This entry looks for a band gap of 1.697 eV, to within 0.200 eV, among 11 films that contain lanthanum, calculating one candidate at a time with r2SCAN in the unnamed plane-wave code.

From earlier runs, the mean nearest-neighbour distance of each candidate is as follows.

| candidate | crystal structure | film | mean nearest-neighbour distance (Å) |
|---|---|---|---|
| LaSi(010) | Pnma | 5.9 Å | 2.765 |
| KLaHf2O6(100) | I-42m | 5.7 Å | 2.097 |
| La5Bi5Se2O18(001) | – | 10 Å, Se at the surface | 2.170 |
| La3Y2C10(110) | – | 14 Å, Y at the surface | 1.726 |
| LaAgSO(100) | P4/nmm | 4.1 Å | 2.383 |
| Ac3La(111) | Cu3Au type | 12.6 Å | 3.732 |
| LaAlO3(11-20) | R-3c | 8.0 Å | 1.961 |
| LaAs2(001) | P2_1/c | 10.2 Å | 2.669 |
| Ba5LaAl4Si4(010) | – | 10 Å, La at the surface | 2.862 |
| La2MgMnO6(11-20) | R-3 | 5.5 Å | 1.957 |
| LaCuAuGe2(100) | I-4m2 | 4.3 Å | 2.597 |

Earlier results for films that contain lanthanum show that those with a larger mean nearest-neighbour distance mostly have a smaller band gap. This guides the choice among the candidates. First candidate: LaAlO3(11-20), with a band gap of 4.311 eV. Above target, so the next pick is Ba5LaAl4Si4(010), whose mean nearest-neighbour distance, 2.862 Å, is larger. Result: 0.000 eV. The linear estimate from the last two results is a mean nearest-neighbour distance of about 2.507 Å. Of the crystals left, LaCuAuGe2(100), at 2.597 Å, is nearest, and it gives 0.000 eV. Below target, so the next pick is KLaHf2O6(100), whose mean nearest-neighbour distance, 2.097 Å, is smaller. Result: 4.176 eV. The two most recent results, joined by a straight line, point to a mean nearest-neighbour distance of roughly 2.394 Å. LaAgSO(100), with 2.383 Å, is the nearest remaining candidate, and its calculation gave 1.734 eV. This is the crystal we were looking for, so the search stops here.